Which of 13 crystals of 5 elements has a mean nearest-neighbour distance of 2.105 Å within 0.020 Å? Candidates are calculated one at a time with PBE in Quantum ESPRESSO.

The candidates and their known mean atomic mass values are as follows.

\begin{tabular}{lr}
\hline
candidate & mean atomic mass (u) \\
\hline
Hf2TiSnPb4O12 (Imm2) & 77.2 \\
Zn2Cd2Te2SeS (Pmm2) & 90.2 \\
Al4Ga4AsP3N4 (R3m) & 38.2 \\
BaSrCrBiS6 (F-43m) & 67.8 \\
Cs2ScInBrCl5 (I4mm) & 68.3 \\
BaSrHfNbO6 (Pmmm) & 59.2 \\
Ga2Sb4As4PN (C222) & 80.9 \\
CaHfTiPbO6 (P-42c) & 57.0 \\
BaSrZrHfO6 (F-43m) & 59.1 \\
BaSrCrBiO6 (F-43m) & 58.2 \\
ZrHfSiGeO8 (I-4m2) & 41.5 \\
ZrHfTiNi3Sn3 (Cm) & 94.4 \\
La4Zn8As3PC4 (I4mm) & 69.1 \\
\hline
\end{tabular}

The choice of candidate follows a trend seen in earlier results for crystals of 5 elements. There, a higher mean atomic mass mostly comes with a larger mean nearest-neighbour distance.

First run: ZrHfTiNi3Sn3, giving 2.598 Å. Since the value exceeds the target, BaSrCrBiS6 is chosen next for its lower mean atomic mass of 67.8 u. Result: 2.606 Å. Against the rule of thumb, BaSrCrBiS6 moved the result away from the target. The mean atomic mass does not determine the outcome alone. The search goes on. Since the value exceeds the target, ZrHfSiGeO8 is chosen next for its lower mean atomic mass of 41.5 u. Result: 1.775 Å. Joining the last two results by a straight line gives a mean atomic mass of roughly 51.9 u for the target. The closest candidate left is CaHfTiPbO6, with 57.0 u. It gives 2.114 Å. This is the crystal sought, and the search ends.